# An isotopically pure lattice thermal conductivity at 300 K to order: picking from crystals of space group Imm2

Among 11 crystals of space group Imm2, we look for one whose isotopically pure lattice thermal conductivity at 300 K is 78.6 W/(m K), give or take 2.0 W/(m K), using PET-OMat-S in UPET 0.3.1 to calculate one candidate after another. The table shows the Debye temperature for every candidate, taken from earlier calculations.

```
candidate,elastic Debye temperature (K)
Ga2InP3,360.9
CdHg2S3,185.2
In2Se2S,172.6
AlGa2AsP2,404.6
Ga2InAs3,274.9
AlGa2Sb2As,277.7
Ga2Se2S,242.4
Al2Se2S,258.0
MgHg2S3,200.2
Ga2InN3,516.7
Ga3Sb2P,283.6
```

The search is guided by earlier results for crystals of space group Imm2, in which a higher Debye temperature usually came with a higher isotopically pure lattice thermal conductivity at 300 K.

For CdHg2S3, the first candidate, the result is 1.3 W/(m K). The value falls short, which calls for a higher Debye temperature. Next comes Ga2InN3, with 516.7 K, and it yields 78.7 W/(m K). The value lies within the tolerance, which makes this crystal the answer to the search.